Finding the pressure at which ZnO (wurtzite) reaches a set minimum direct gap

Question: which pressure gives ZnO (wurtzite) a minimum direct gap of 2.659 eV, within 0.006 eV? It is answered by runs with HSE06@PBE in GPAW. The crystal structures were relaxed beforehand with another method, PBEsol. At settings other than 0, 2, 4, 6 and 8 GPa, no runs are possible.

To begin, 4 GPa is tried, giving 2.632 eV. Too low so far. A second run at 0 GPa, needed to see the direction, gives 2.566 eV. Drawing a straight line through the last two results puts the target at about 5.6 GPa, so 6 GPa is run next and gives 2.662 eV. The search therefore ends here, after three runs, with a result close enough to 2.659 eV.